Goal: a maximum zone-centre phonon frequency without LO shift of 309.5 cm⁻¹ ± 3.0 cm⁻¹ among 8 crystals of space group Imm2 that contain selenium. Candidates are calculated one by one (Stillinger-Weber, LAMMPS).

Known bulk moduli of the candidates, from earlier calculations:

\begin{tabular}{lr}
\hline
candidate & bulk modulus (GPa) \\
\hline
Cd5TeSe4 & 51 \\
Cd4HgSe5 & 53 \\
Zn3Cd2TeSe4 & 61 \\
ZnCd2Te2Se & 51 \\
Zn3TeSeS & 86 \\
Zn4CdTeSe4 & 65 \\
Zn3Hg2Te4Se & 50 \\
Hg5TeSe4 & 49 \\
\hline
\end{tabular}

Among crystals of space group Imm2 that contain selenium, a higher bulk modulus has mostly gone with a higher maximum zone-centre phonon frequency without LO shift in earlier results, and the choice follows this.

First: Zn3TeSeS, giving 426.4 cm⁻¹. Too high. Next is Zn3Cd2TeSe4, whose bulk modulus is lower (61 GPa). Result: 322.6 cm⁻¹. To come down, the search turns to a lower bulk modulus: Cd4HgSe5 (bulk modulus 53 GPa) yields 256.1 cm⁻¹. No remaining candidate lies in the required bulk modulus window of 53 GPa to 61 GPa, which follows from the results and the rule that guided the search. The search therefore stops here, after three runs. Closest was Zn3Cd2TeSe4, at 322.6 cm⁻¹.